The question is at which biaxial strain in the (001) plane the density of Si (diamond) reaches 2.26 g/cm³, within 0.01 g/cm³. Calculations with PBEsol in Quantum ESPRESSO answer it. Runs are possible only at the following settings: -1.2, 0, +1.2 and +2.4 %.

The first setting is 0 %. It yields 2.33 g/cm³. The current value is too high. It is known that stretching a crystal usually lowers its density. The next setting is chosen on that basis. The run uses +1.2 %. It gives 2.29 g/cm³. By a straight line through the last two points, the target lies near +2.1 %. +2.4 % is the nearest setting available. It yields 2.26 g/cm³. This matches the target of 2.26 g/cm³ closely enough. The search ends.